For SiGe5N8 (R-3m), the band gap is to be brought to 3.217 eV, within 0.030 eV, by varying the shear strain between [11-20] and [1-100]. Calculations with HSE06@PBE in GPAW supply the values. Relaxation of the structures was done separately, with PBEsol, before the present calculations. Calculations are available only at 0, +2.25, +4.5 and +6.75 %.

A first calculation at 0 % yields 3.374 eV. A value too high at the extreme setting leaves settings on one side only. Of these, +4.5 % comes next. Its result is 2.971 eV. The last two runs, joined by a straight line, meet the target near +1.8 %. Of the available settings, +2.25 % is closest. It gives 3.231 eV. The result of 3.231 eV at +2.25 % lies within the tolerance. The search ends after three runs.

All runs are collected in the following table, in chronological order.

```json
[
  {"strain (%)": 0, "band gap (eV)": 3.374},
  {"strain (%)": 4.5, "band gap (eV)": 2.971},
  {"strain (%)": 2.25, "band gap (eV)": 3.231}
]
```